We're searching for the pressure that gives ZrRu (CsCl type) a mean nearest-neighbour distance of 2.804 Å, plus or minus 0.004 Å, by running PET-OMat-S in UPET 0.3.1 at several settings. The set of possible runs is limited to 0, 2, 4 and 8 GPa.

We start at 8 GPa and get 2.794 Å.

The value so far is too low. We know that pressure usually brings the atoms closer together, so the next setting should lie on the side that corrects this. That points to 4 GPa, which gives 2.812 Å.

The search ends without a match. Settings 4 GPa and 8 GPa are neighbours, and the target of 2.804 Å lies between their results, but neither result is within the tolerance. The closer of the two is 4 GPa, at 2.812 Å. Drawing a straight line between the two results, the target would be reached at about 5.8 GPa.